Reaching a set band gap in MoS2 (P6_3/mmc) by changing the number of layers

For MoS2 (P6_3/mmc), which number of layers brings the band gap to 1.6 eV, within 0.1 eV? We calculate it with PBE, using FLEUR. We used structures already relaxed with rVV10 and did not relax them again. Only 1, 2, 3 and 4 layers are possible settings for a run here.

At 4 layers the result is 1.0 eV.
The first run used a setting at the end of the range. Its result was too low. Only settings on one side remain. The next run uses 3 layers. It gives 1.1 eV.
Good direction, not there yet. Going further to 2 layers gives 1.2 eV.
Right direction, too short a step. At 1 layer, further on, we get 1.6 eV.
That is inside the tolerance. No further runs are needed.